This part looks for a crystal among 12 point defects in crystals that contain oxygen whose change in volume per atom is 1.228 %, with a tolerance of 0.200 %. Candidates are calculated one after the other with PET-OMAD-S+D3(BJ), using UPET 0.3.1.

The table below lists the distance to the site's neighbours of each candidate, taken from earlier calculations.

```
candidate,crystal structure,defect,mean distance to neighbours (Å)
GeSn3O8,Pmmm,"Ga-doped, cell of 24 atoms",1.9623
ZnIn2O4,spinel,25% Ge,1.9962
SnO2,I4_1/amd,"Ti-doped, cell of 30 atoms",1.9700
GeO2,P4_2/mnm,"6.25% F, −1.6% biaxial strain in the (001) plane",2.0304
KNaTa2O6,P4/mmm,"Nb-doped, cell of 30 atoms",1.9744
BaSrO2,C2/m,"25% La, −3.6% biaxial strain in the (11-20) plane",2.5393
Ta2O5,C2/c,"Cu-doped, cell of 42 atoms",1.9194
AlAgO2,P6_3/mmc,12.5% As,2.0528
KBi2SbO6,R3,"As-doped, cell of 40 atoms",1.8934
Ba2ScNbO6,Fm-3m,16.7% Cl,2.4729
Ba2HfPbO6,P4/mmm,"Ni-doped, cell of 40 atoms",1.9403
MgAl2O4,spinel,3.12% Se,2.3698
```

Earlier results for point defects in crystals that contain oxygen show that those with a larger distance to the site's neighbours mostly also have a larger change in volume per atom. This was used to guide the choice of candidates. Starting with MgAl2O4 with 3.12% Se, the change in volume per atom comes out as 2.561 %. This is too high, so the next candidate has a smaller distance to the site's neighbours: AlAgO2 with 12.5% As, with 2.0528 Å. It gives 3.264 %. The result for AlAgO2 with 12.5% As moved away from the target, against the rule of thumb, so the distance to the site's neighbours is not all that counts. The search goes on from here. Since the result is above the target, a crystal with a smaller distance to the site's neighbours is chosen next. This is Ni-doped Ba2HfPbO6, whose distance to the site's neighbours is 1.9403 Å, and it gives −3.741 %. A linear estimate points to a distance to the site's neighbours of about 2.0201 Å. Among the remaining crystals, GeO2 with 6.25% F is closest (2.0304 Å). For it, 1.092 % is found. The result is within the tolerance, which means this crystal is the answer, found after four runs.